To find the biaxial strain in the (0001) plane at which Zr3Si3N8 (R3) has an effective electron mass of 1.287 mₑ (within 0.020 mₑ), I ran PBEsol calculations in GPAW 26.7.0. Runs are restricted to the following settings: -4.5, -3, -1.5 and 0 %.

At 0 %, the first calculation gives 1.077 mₑ. The opening run was at the limit of the settings and gave too low a value. All other settings are therefore on the same side, and -1.5 % came next. It returned 1.160 mₑ. A linear estimate from the last two points puts the target near -3.8 %. The closest setting that can be run is -4.5 %, and it gives 1.517 mₑ. From the last two runs, a linear estimate lands at about -2.6 %. At -3 %, the closest setting available, the result is 1.294 mₑ. With this result inside the tolerance, the search is complete after four runs.